Finding the biaxial strain in the (0001) plane at which TaNbWC3 (P3m1) reaches a wanted density

Problem: at which biaxial strain in the (0001) plane does the density of TaNbWC3 (P3m1) reach 12.426 g/cm³, within 0.009 g/cm³? I answer this with PET-OMat-S calculations in UPET 0.3.1. I can only carry out calculations at -1.5, -1, -0.5 and 0 % and at no other setting.

The first run, at 0 %, gives 12.368 g/cm³. So far the value is too low. From physics, stretching a crystal usually lowers its density. I therefore continue with −0.5 %, and the result is 12.427 g/cm³. This satisfies the tolerance, so no further run is needed.